Using PBEsol+DMFT in w2dynamics, I looked for the share of Ni replaced by Co at which the quasiparticle mass enhancement of Al7Ni5Pt2 (P2/m) equals 1.57 to within 0.02. The geometries were relaxed beforehand, using r2SCAN. DMFT describes the paramagnet at 600 K. I could only run the calculations at 0, 20, 60, 80 and 100 %, so the answer has to come from those settings.

At 0 %, the result is 1.12.

Because I had started at an extreme setting and fallen short, there was only one direction left to go. I moved to 20 % and obtained 1.29.

Fitting a straight line to the last two runs points to about 53 %. The nearest setting, 60 %, gives 1.56.

This is within the tolerance, so the search is over.